# Finding the biaxial strain in the (001) plane that gives WMo3O12 (Pm) the wanted effective electron mass

The question is simple to state: what biaxial strain in the (001) plane gives WMo3O12 (Pm) an effective electron mass of 1.146 mₑ, to within 0.020 mₑ? Calculations with rVV10 in VASP provide the answer. The settings at which I am able to carry out runs are 0, +0.5, +1 and +1.5 %.

My first run is at 0 %. The result is 0.956 mₑ. Since I began at an extreme setting and the value was too low, every remaining candidate lies on one side of it. I therefore move to +0.5 % and obtain 1.024 mₑ. From the last two runs, a straight line suggests about +1.40 %. I take +1.5 %, the nearest available setting, which gives 1.180 mₑ. The target lies between the results at +0.5 % and +1.5 %, so I try +1 %, which lies between them. It gives 1.097 mₑ. Between the neighbouring settings +1 % and +1.5 % the result passes 1.146 mₑ, but neither of them comes within the tolerance. Of the two, +1.5 % is closer, giving 1.180 mₑ. If I draw a straight line between them, it meets the target at roughly +1.30 %.